This search asks at which strain along [001] under uniaxial stress the volume per atom of Rb2Te (antifluorite) reaches 51.25 Å³, within 0.03 Å³. r2SCAN calculations in GPAW 26.7.0 answer it. The data set contains runs at -3, -2, -1 and 0 % only.

A first run at 0 % returns 51.89 Å³. The value so far is too high. Since stretching a crystal usually gives it more volume, the search moves to -1 %, which gives 51.68 Å³. Drawing a straight line through the last two results, we expect the target at about -3.0 %. The run at -3 %, the nearest option, yields 51.26 Å³. With this result inside the tolerance, the search is complete.